## How the strain along [1-100] under uniaxial stress must be set to reach the wanted minimum direct gap in W3MoSe6S2 (P3m1)

Problem: at which strain along [1-100] under uniaxial stress does the minimum direct gap of W3MoSe6S2 (P3m1) reach 1.08 eV, to within 0.01 eV? This is answered by calculations with GFN1-xTB in tblite. The available settings are -3, -2, -1 and 0 %. Runs cannot be performed anywhere else.

A first calculation at 0 % yields 0.94 eV. Since the first run was already at an end of the range and came out too low, all remaining settings lie on one side. −1 % is next and gives 0.99 eV. A straight line through the two latest results meets the target near −2.8 %, so the next run is at −3 %: 1.08 eV. This falls within the tolerance, which ends the search.